We searched 13 crystals that contain aluminium for a formation energy of −0.43 eV/atom (within 0.10 eV/atom). The formation energy of each candidate was computed in turn with LDA in Quantum ESPRESSO. Earlier calculations give the volume per atom for every candidate, as summarised in the following table.

```
candidate           volume per atom (Å³)
AlIn3 (Cu3Au type)                  22.7
Al2O3 (R-3c)                         8.4
Al2Ga3As2P3 (R3m)                   20.7
Al2SbAs (P-4m2)                     25.3
ScAl2GaO6 (R3)                       9.3
Cs2Al2Br3F3 (R3m)                   24.5
Al2In2PN3 (Pmm2)                    14.5
Sc3AlPb (Pm-3m)                     24.8
ScAlN2 (Cm)                         11.2
AlW3 (Fm-3m)                        15.0
AlSb (NiAs type)                    22.6
V2AlO4 (spinel)                      9.3
Al5GaSb3P3 (Cm)                     23.9
```

Among crystals that contain aluminium, a larger volume per atom has mostly gone together with a higher formation energy in earlier results. This trend guides which candidate we try next. The first candidate is V2AlO4, with a formation energy of −2.71 eV/atom. To bring the result up, we pick a crystal with a larger volume per atom, namely Al2Ga3As2P3 (20.7 Å³), and obtain −0.43 eV/atom. This is close enough to −0.43 eV/atom to satisfy the tolerance, and we take this crystal as the result.